The task is to find, among 10 films that contain nitrogen, one with a band gap of 2.71 eV, within 0.09 eV. Candidates are calculated one after another with PBEsol in Quantum ESPRESSO. Earlier calculations provide the mean nearest-neighbour distance of all candidates, listed here.

| candidate | crystal structure | film | mean nearest-neighbour distance (Å) |
|---|---|---|---|
| AlBN2(11-20) | P3m1 | 8.6 Å | 1.5926 |
| MgSiN2(11-20) | R3m | 7.7 Å | 1.7709 |
| Ti2CN(110) | P4/mmm | 4.2 Å | 2.0561 |
| GaInAsN(11-20) | P3m1 | 3.8 Å | 2.0303 |
| Sc4AlN5(110) | I4/m | 19.6 Å | 2.1190 |
| NbN(11-20) | WC type | 7.3 Å | 2.1307 |
| Zn2NCl(010) | Pna2_1 | 10.9 Å | 1.9738 |
| Zr3PN2(10-10) | – | 8 Å, P at the surface | 2.3162 |
| Sc2InN3(100) | P2_1/m | 16.6 Å | 2.1737 |
| Sc2Al3GaN6(10-10) | – | 9 Å, Sc at the surface | 1.9208 |

Among films that contain nitrogen, a larger mean nearest-neighbour distance has mostly gone with a smaller band gap in earlier results. This guides which candidate to try next.

1. The first candidate is NbN(11-20), and its band gap comes out as 0.00 eV.
2. The value is too low. AlBN2(11-20), whose mean nearest-neighbour distance is smaller at 1.5926 Å, comes next and gives 2.70 eV.

The result is within the tolerance, so this is the crystal we were looking for.